### Setting the biaxial strain in the (001) plane to obtain a given maximum atomic spin moment for Cr2FeAuO4 (C2/m)

Calculations with PBE in the unnamed code locate the biaxial strain in the (001) plane at which the maximum atomic spin moment of Cr2FeAuO4 (C2/m) comes to 2.792 μB, accepting a deviation of 0.006 μB. We compute this quantity only at 0, +1, +2 and +3 %.

At 0 %, the calculation yields 2.754 μB.

The search starts at one end of the range, where the value turns out too low. The remaining settings all lie on one side, and the run with +1 % returns 2.779 μB.

Since the step points in the right direction but is too small, the next run is at +2 %. It yields 2.807 μB.

Between +1 % and +2 %, two adjacent settings, the result passes through the target of 2.792 μB without either run landing within the tolerance. The better of the two is +1 %, at 2.779 μB. A linear estimate puts the crossing at roughly +1.5 %.